Finding the pressure that gives HfVO4 (P4/mmm) a chosen change in volume per atom

The task is to find the pressure at which HfVO4 (P4/mmm) has a change in volume per atom of -1.2 %, within 0.2 %. The calculations use CHGNet 0.3.0 in the chgnet package. Runs are possible only at 3, 6, 9 and 12 GPa.

The search starts at 12 GPa. The result is -4.7 %. At the extreme setting of the first run, the value is too low. This leaves settings on one side only. The search moves to 6 GPa. It gives -2.6 %.

The linear estimate from the last two runs is about 2.0 GPa. The next run uses the nearest available setting, 3 GPa, and gives -1.3 %. This meets the target of -1.2 %. The search took three runs.